The task for ZrHfN2 (P4/mmm) is to find the pressure that brings its volume per atom to 11.553 Å³, within 0.020 Å³, using PBE calculations in CP2K. Runs can be done at 0, 3, 6 and 9 GPa only.

A first run is made at 9 GPa and gives 11.439 Å³.
Current result is too low, and pressure lowers the volume per atom. That points to 3 GPa, which comes out at 11.681 Å³.
Drawing a straight line through the two latest results puts the target at about 6.2 GPa, so 6 GPa is used as the nearest available setting. Result: 11.557 Å³.
This meets the tolerance. Search finished.